The question here was which of the 11 crystals of space group P-3m1 reaches a maximum zone-centre phonon frequency without LO shift of 138.9 cm⁻¹ to within 20.0 cm⁻¹. I used PET-OMAD-S in UPET and calculated the candidates one after the other. I started from earlier calculations of the volume per atom, which I collected for all candidates in this table:

| candidate | volume per atom (Å³) |
|---|---|
| TaNb2C3 | 11.00 |
| Hg3SeS2 | 21.05 |
| Ca2MgS3 | 20.58 |
| MgHg2N2 | 13.88 |
| SrHg2As2 | 25.32 |
| HfW2Mo3N6 | 10.13 |
| YScInN3 | 12.63 |
| HfNbAlC | 15.29 |
| Ta2Nb2BC | 14.07 |
| HgPb2Te3 | 31.17 |
| AlIn2N3 | 11.12 |

Among crystals of space group P-3m1, a larger volume per atom mostly goes with a lower maximum zone-centre phonon frequency without LO shift, according to earlier results. This helped me decide which candidate to try. I started with HfNbAlC, which gave 625.1 cm⁻¹. The value was too high. I therefore picked HgPb2Te3, with a larger volume per atom of 31.17 Å³, and got 107.7 cm⁻¹. The value was too low. I therefore picked SrHg2As2, with a smaller volume per atom of 25.32 Å³, and got 147.6 cm⁻¹. I took this crystal as the answer, having made three runs.